Using rev-vdW-DF2 in VASP, we calculate the band gap of 10 crystals that contain gallium one by one until we find a value within 0.1 eV of 1.1 eV. The structures used here were first relaxed with PBE+D3(BJ). The tabulated values were then calculated on those fixed structures.

We already have the mean atomic mass for all candidates, as listed here.

| candidate | structure | mean atomic mass (u) |
|---|---|---|
| GaInSe2 | R3m | 86 |
| GaAgTeSe | R3m | 96 |
| Ga3InS4 | P3m1 | 57 |
| GaSe | P6_3mc | 74 |
| Ga2In2TeSe3 | R3m | 92 |
| GaS | P6_3mc | 51 |
| GaInS2 | P-3m1 | 62 |
| NaGaTeSe | R3m | 75 |
| AlGa2In9Se12 | P31m | 89 |
| Ga2TeSe | P-3m1 | 87 |

Among crystals that contain gallium, a higher mean atomic mass has mostly gone with a smaller band gap in earlier results, and this guides which candidate to try next.

First up is GaInS2, with a calculated band gap of 0.9 eV. That is below the target, so the next candidate should have a lower mean atomic mass: Ga3InS4, whose mean atomic mass is 57 u. It gives 1.1 eV. This is close enough to the target, and the search among the candidates ends here after two runs.